For W2Mo2SeS7 (Pm), we search for the strain along [010] under uniaxial stress that gives a density of 6.93 g/cm³ within 0.01 g/cm³, using GFN1-xTB in tblite 0.8.0. For this question, the data set offers runs at -3, -2, -1 and 0 % and nowhere else.

At 0 %, the first calculation yields 6.81 g/cm³. The value so far is too low. Since stretching a crystal usually lowers its density, the search moves to −2 %, which gives 6.91 g/cm³.

The result approaches the target but stops short, so we push on to −3 % and get 6.96 g/cm³. The search ends without a match. The target of 6.93 g/cm³ lies between the results for the neighbouring settings −3 % and −2 %, yet both miss the tolerance. Of the two, −2 % comes closest with 6.91 g/cm³. Linear interpolation puts the target at roughly −2.4 %.